The aim is to find the biaxial strain in the (10-10) plane at which In3NiAg (P3m1) has a density of 8.10 g/cm³ (within 0.01 g/cm³), using PBE calculations carried out with VASP 6.6.1. At -0.5, 0, +0.5 and +1 %, and at no other setting, runs could be performed.

At 0 %, the initial value is 8.18 g/cm³. Given that stretching a crystal usually lowers its density, and that the value so far is too high, the next setting is +1 %. It gives 8.10 g/cm³. That is close enough to 8.10 g/cm³, and the search concludes after two runs.